Which of 14 crystals of space group P3m1 has a basal-plane Drude plasma energy of 6.50 eV, within 0.10 eV? The basal-plane Drude plasma energy is calculated with PBEsol in GPAW, one candidate at a time. The following table lists the volume per atom for every candidate, taken from earlier calculations.

\begin{tabular}{lr}
\hline
candidate & volume per atom (Å³) \\
\hline
TiWN & 11.94 \\
Al3NiCu & 14.02 \\
Al2CuAg & 15.04 \\
TaWSiC & 12.99 \\
Al3CuAg & 16.06 \\
HfWMoC3 & 10.80 \\
HfNbCN & 11.23 \\
ZrWN & 13.68 \\
InCuAuPd & 18.57 \\
CuAgIrRu & 13.99 \\
Cu2AgRh & 13.46 \\
NbMoSiC & 12.93 \\
HfWN & 13.42 \\
AgIrRuMo & 14.74 \\
\hline
\end{tabular}

Earlier results for crystals of space group P3m1 show that those with a larger volume per atom mostly have a higher basal-plane Drude plasma energy. This guides the choice among the candidates. First comes HfWN. Its basal-plane Drude plasma energy is 4.88 eV. The value is too low. With a larger volume per atom of 16.06 Å³, Al3CuAg is next and gives 6.19 eV. Since the value lies below the target, InCuAuPd is chosen next for its larger volume per atom of 18.57 Å³. It yields 6.51 eV. Its result meets the target of 6.50 eV within the tolerance, and the search among the crystals ends.